Finding the thickness of a film with (10-10) faces that gives Ta2WN3 (P-62m) a target surface energy

The question is which thickness of a film with (10-10) faces brings the surface energy of Ta2WN3 (P-62m) to 2.76 J/m² within 0.01 J/m². I calculate this with PBEsol in VASP. Runs were possible only at 4.5, 8.9, 13.4 and 17.9 Å, so the answer is limited to these settings.

The first run, at 13.4 Å, gives 2.73 J/m². This is below the target, and one run does not show which way to move. A second run at 17.9 Å gives 2.72 J/m².

I turn to the other side with 8.9 Å, as the last step went the wrong way. This gives 2.75 J/m². With this, the search is done. The result is within the tolerance, and it took three runs.